**Density of Al2InP3 (P3m1) as a function of biaxial strain in the (0001) plane**

The aim is to find the biaxial strain in the (0001) plane at which Al2InP3 (P3m1) has a density of 3.19 g/cm³, within 0.01 g/cm³. Method: GFN1-xTB in tblite. The search is limited to -3.6, -2.4, -1.2 and 0 %, as runs at other settings are not possible.

At -3.6 % the result is 3.29 g/cm³.

So far the result is too high. Because stretching a crystal usually lowers its density, the search moves to -1.2 %, which gives 3.19 g/cm³.

This is within the tolerance of the target, so the search ends.